### Tuning the maximum zone-centre phonon frequency without LO shift of AlCo (CsCl type) by strain along [110] under uniaxial stress

This search looks for the strain along [110] under uniaxial stress that brings the maximum zone-centre phonon frequency without LO shift of AlCo (CsCl type) to 309.0 cm⁻¹. A deviation of up to 0.8 cm⁻¹ is accepted. All runs use SevenNet-l3i5 in SevenNet. Runs were possible only at the settings 0, +0.75, +1.5 and +2.25 %.

Run one is at +0.75 %, with a result of 303.7 cm⁻¹. The target is higher than this. A second point at 0 % is taken to find the direction. It returns 298.5 cm⁻¹. A linear estimate from the last two points puts the target near +1.51 %. We run at +1.5 %, the closest setting available. The result is 308.8 cm⁻¹. This value meets the target of 309.0 cm⁻¹ within the tolerance. The search is complete.